The aim is a lattice parameter a of 6.88 Å, within 0.08 Å, among 15 crystals with the antifluorite structure. Each candidate gets its own r2SCAN calculation in GPAW. The mean atomic mass of each candidate is already known and is listed below.

```
candidate  mean atomic mass (u)
Ag2Se                      98.2
Ba2Si                     100.9
Ca2Pb                      95.8
Ti2Ni                      51.5
Si2Sn                      58.3
K2S                        36.8
Sn2C                       83.1
In2Pb                     145.6
Ga2Pt                     111.5
In2Bi                     146.2
Ag2O                       77.2
Cd2Si                      84.3
Zn2Sn                      83.2
Li2S                       15.3
Al2Pb                      87.1
```

Earlier results for crystals with the antifluorite structure show that those with a higher mean atomic mass mostly have a larger lattice parameter a. This guides the choice among the candidates. First candidate: Ti2Ni, with a lattice parameter a of 5.82 Å. Too low. Next is Ba2Si, which has a higher mean atomic mass (100.9 u), giving 8.02 Å. The two most recent results, joined by a straight line, point to a mean atomic mass of roughly 75.3 u. Ag2O, with 77.2 u, is the nearest remaining candidate, and its calculation gave 5.71 Å. A linear estimate from the last two results places the target near a mean atomic mass of 89.2 u. The closest remaining candidate is Al2Pb (87.1 u), which gives 6.84 Å. This is the crystal we were looking for, so the search stops here.